The task was to identify, among 13 crystals of space group I4/mmm that contain copper, a crystal with a density of 5.367 g/cm³ ± 0.300 g/cm³. I calculated candidates one by one using PBEsol in VASP. The candidates and their known mean atomic mass are as follows.

```
candidate,mean atomic mass (u)
CuPb2H6,53.78
Y2CuS4,52.80
Ta2Cu3,110.51
CuSn2,100.32
V3Cu2,55.98
Cu3Au,96.90
In4Cu3,92.85
NiCu2Pt,95.22
InNi2Cu,73.94
Ti2AlCu,46.57
Al2Cu,39.17
Mg2CuCl2O2,30.72
Cu3Ge,65.82
```

Earlier results for crystals of space group I4/mmm that contain copper show that those with a higher mean atomic mass mostly have a higher density. I use this to guide the choice.

My first calculation was for V3Cu2. It gave 7.523 g/cm³.

To bring the value down, I picked Ti2AlCu, with a lower mean atomic mass (46.57 u), and got 5.262 g/cm³.

That matches the target of 5.367 g/cm³ within the tolerance, so this is the crystal I was after.